Using CP2K with LDA, we search for the pressure that brings the lattice parameter a of Al2In2SbN3 (P3m1) to 3.192 Å within 0.001 Å. The accessible settings are restricted to 0, 0.5, 1 and 2 GPa.

The search begins at 0 GPa, with a result of 3.196 Å. The value obtained so far is too high. It is known that pressure usually shortens the lattice parameters, so the search moves to 1 GPa and obtains 3.187 Å.

Drawing a straight line through the last two results points to about 0.44 GPa. The run at 0.5 GPa, closest to this, gives 3.192 Å. No further adjustment is required, as this result meets the tolerance.

Below, the runs appear in the order in which they were made.

| pressure (GPa) | a (Å) |
|---|---|
| 0 | 3.196 |
| 1 | 3.187 |
| 0.5 | 3.192 |